This search goes through 13 crystals that contain silicon looking for an estimated Vickers hardness of 30.4 GPa within 0.9 GPa. The estimated Vickers hardness of each candidate comes from a separate r2SCAN calculation in VASP. For reference, the candidates and their mean nearest-neighbour distances from earlier calculations are:

```
candidate    structure  mean nearest-neighbour distance (Å)
Si7C              Amm2                                 2.14
Si3C              Imm2                                 1.93
Si6GeSn            R3m                                 2.41
SiC           wurtzite                                 1.88
Si5GeSn2         P-42m                                 2.45
SiC        zinc blende                                 1.89
Si5Sn             P3m1                                 2.39
Si3Ge             C2/m                                 2.36
SiC3             P-4m2                                 1.69
SiGe2Sn          P-4m2                                 2.49
Si13Ge              R3                                 2.36
Si7Sn            P-43m                                 2.40
SiGe       zinc blende                                 2.40
```

For crystals that contain silicon, earlier calculations suggest that as mean nearest-neighbour distance rises, estimated Vickers hardness tends to fall. The choice of the next candidate follows this trend.

We start with Si5GeSn2, which gives 7.8 GPa.

Too low, so we pick a candidate with a smaller mean nearest-neighbour distance. SiC (zinc blende) has 1.89 Å and gives 30.9 GPa.

Since the value is within the tolerance, this is the crystal the search was meant to find.